Matching a band gap within crystals of space group Cm

Among 10 crystals of space group Cm, one with a band gap of 1.52 eV (tolerance 0.20 eV) is wanted. Candidates are calculated singly with LDA in VASP 6.6.1. Structures come from an earlier relaxation with r2SCAN.

The table below lists the known mean atomic mass for every candidate.

| candidate | mean atomic mass (u) |
|---|---|
| Y2SiGeO7 | 36 |
| TiNb2WO8 | 45 |
| FeCoNi4Pt3 | 104 |
| Sn4TeSe2S5 | 77 |
| Ba4Y2ScSbSe10 | 94 |
| CuCNO | 26 |
| ZnCu2SnSe3S | 73 |
| Ti3CrCN3 | 31 |
| Al5GaAs2P4 | 40 |
| Sc2TiSnO7 | 33 |

Among crystals of space group Cm, a higher mean atomic mass has mostly gone with a smaller band gap in earlier results. The search uses this to pick candidates.

The first candidate is Y2SiGeO7, with a band gap of 4.34 eV. Since the value is too high, we choose Sn4TeSe2S5, whose mean atomic mass is higher at 77 u. The result is 0.00 eV. The value falls short. TiNb2WO8, with a lower mean atomic mass of 45 u, is tried next and gives 0.00 eV. That is too low, so a crystal with a lower mean atomic mass comes next: Al5GaAs2P4, with a mean atomic mass of 40 u. It gives 1.43 eV. This crystal matches the target of 1.52 eV, and the search ends after four runs.